For SiGe2Sn (I-42d), I searched for the biaxial strain in the (001) plane that gives a volume per atom of 24.31 Å³, within 0.04 Å³. The runs used PBEsol in GPAW 26.7.0. I can only run it at -3, -2, -1 and 0 %.

At 0 %, the first result is 24.60 Å³. The current value is too high. The relevant fact here is that stretching a crystal usually gives it more volume. Following it, the next setting is −1 %. That run gives 24.31 Å³. This is close enough to 24.31 Å³. The search ends after two runs.